This search finds the biaxial strain in the (001) plane that brings the strain normal to the plane of ZrInCuBi (P4/nmm) to −1.182 %, with a tolerance of 0.200 %. All runs were done with MACE-MPA-0 in MACE 0.3.16. For this question, the choice is limited to -2, -1, +1 and +2 %, since those are the only settings at which runs are possible.

The first run, at −2 %, gives 2.316 %. At this point the result is too high. It is known that a crystal that is stretched in a plane usually gets thinner across it. Following that, the next run uses +1 %, and the value there is −1.119 %. This is acceptably close to the target of −1.182 %, so the search is complete.